We need the strain along [100] under uniaxial stress that brings the uniaxial stress of CeHf3Si4 (Pm) to 0.91 GPa, within 0.20 GPa. Runs are made with SevenNet-l3i5 in SevenNet. The run grid is fixed at -1, -0.5, +0.5 and +1 %. Points between these settings cannot be run.

We begin at +1 % and get 1.76 GPa. The value so far is too high. Since more stretching needs more tensile stress, the next setting is +0.5 %. It gives 0.89 GPa. The target was 0.91 GPa. This result is within the tolerance, so the search stops.